The aim was to find, among 10 gallium-doped crystals, a crystal with a substitution energy of 1.4 eV within 0.1 eV. Calculations used r2SCAN in the unnamed code, one candidate after another. Earlier calculations provide the change in volume per atom for all candidates. The table lists them.

| candidate | crystal structure | defect | change in volume (%) |
|---|---|---|---|
| BaIn2O4 | P2_1/m | Ga-doped, cell of 28 atoms | -1.990 |
| CN | Pnnm | Ga-doped, cell of 64 atoms | 3.444 |
| ZnCu2GeTe4 | I-4 | Ga-doped, cell of 40 atoms | -0.377 |
| YB6 | Pm-3m | Ga-doped, cell of 28 atoms | 6.331 |
| ZnCdSeS | R3m | Ga-doped, cell of 32 atoms | 1.282 |
| ZnBeTe2 | I-42d | Ga-doped, cell of 32 atoms | 1.066 |
| TaGe2 | P6_222 | Ga-doped, cell of 27 atoms | -0.141 |
| MgB2 | P6/mmm | Ga-doped, cell of 72 atoms | 2.078 |
| Hf2Ge | I4/mcm | Ga-doped, cell of 24 atoms | 0.265 |
| Al12CuRu | Amm2 | Ga-doped, cell of 56 atoms | 0.049 |

We guided the choice by a trend seen in earlier results for gallium-doped crystals. Those with a larger change in volume per atom mostly show a higher substitution energy.

The first calculation, for Ga-doped TaGe2, gives -0.3 eV. The value is too low. The next candidate, Ga-doped MgB2, has a larger change in volume per atom of 2.078 % and gives 2.1 eV. A straight line through the last two results points to a change in volume per atom near 1.431 %. The nearest candidate left is Ga-doped ZnCdSeS (1.282 %), and it gives 1.3 eV. The result is within the tolerance, so the search ends with this crystal after three runs.